Using PBEsol in CP2K, we searched among 11 crystals of three elements for one whose density is 4.51 g/cm³, allowing a deviation of 0.30 g/cm³, and calculated the candidates one by one. For each candidate we already had the mean atomic mass, as shown in the following table.

| candidate | mean atomic mass (u) |
|---|---|
| NbWC2 (Pmm2) | 75.2 |
| Sr3Sn2O7 (Cmcm) | 51.0 |
| HfVNi2 (P4/mmm) | 86.7 |
| HfTa3N4 (P-6m2) | 97.2 |
| ScZnSb (half-Heusler) | 77.4 |
| Si5Ge6Pb (P3m1) | 65.3 |
| TaSN (C2/m) | 75.7 |
| InAgO (half-Heusler) | 79.6 |
| HfNb3C4 (Pmmn) | 63.2 |
| SiGeO4 (I-4m2) | 27.5 |
| ZrTaC2 (R-3m) | 74.0 |

Since earlier work on crystals of three elements found that a higher mean atomic mass usually accompanies a higher density, the candidates were chosen with this in mind. A first calculation, for ScZnSb, yielded a density of 5.80 g/cm³. With the value above the target, we moved to ZrTaC2, whose mean atomic mass of 74.0 u is lower, and found 10.50 g/cm³. The value for ZrTaC2 went the wrong way, contrary to the rule we had assumed, so other influences besides the mean atomic mass must play a part. We kept searching. With the value above the target, we moved to Sr3Sn2O7, whose mean atomic mass of 51.0 u is lower, and found 5.76 g/cm³. The result was too high. We therefore chose a candidate with a lower mean atomic mass, SiGeO4 with 27.5 u, and obtained 4.69 g/cm³. This is the crystal that was sought, so the search ended here after four runs.